This memo sets out a search for the pressure giving SiPbN2F2 (Cmmm) a mean nearest-neighbour distance of 1.900 Å within 0.001 Å, using AM05 calculations in VASP. Only the settings 0, 2.5, 5 and 7.5 GPa are available for calculation.

At 0 GPa the result is 1.911 Å. The value so far is too high. Since pressure usually brings the atoms closer together, the next setting is 5 GPa, on the side this indicates. It gives 1.891 Å.

Drawing a straight line through the two most recent results puts the target near 2.8 GPa. At 2.5 GPa, the closest available setting, the result is 1.901 Å. The target is met at 2.5 GPa, with 1.901 Å. The search took three runs.